**Finding the share of S replaced by Te at which LaS (rock salt) reaches a target entropy at 298 K**

The question: at which share of S replaced by Te does the entropy at 298 K of LaS (rock salt) reach 32 J/(K·mol of atoms), within 1 J/(K·mol of atoms)? We answer it with PBEsol calculations in VASP. The available settings are 0, 25, 50, 75 and 100 %. No other values can be run.

The first run is at 75 %. It gives 44 J/(K·mol of atoms). That is above the target. A single run cannot tell the direction, so we also try 100 %. It gives 45 J/(K·mol of atoms). That moved away from the target. We turn around and try 50 %. The result is 41 J/(K·mol of atoms).

That moved toward the target but did not reach it. We continue to 25 %, which gives 37 J/(K·mol of atoms). The value moved the right way. It is still short of the target. At 0 %, further on, it is 33 J/(K·mol of atoms). Close enough. The search stops after five runs.